For Li3NbS4 (P-43m), I searched for the share of S replaced by Te that gives a maximum zone-centre vibration frequency of 373 cm⁻¹ within 5 cm⁻¹, using PBEsol in VASP. There are no runs outside 25, 50, 75 and 100 %, so intermediate settings cannot be checked.

I began at 50 % and got 469 cm⁻¹.

That is too high, and one run does not show which direction helps, so I ran 25 % as well: 476 cm⁻¹.

That step went the wrong way, so next is 100 %, on the other side: 375 cm⁻¹.

The target was 373 cm⁻¹, and this result is within the tolerance, which ends the search.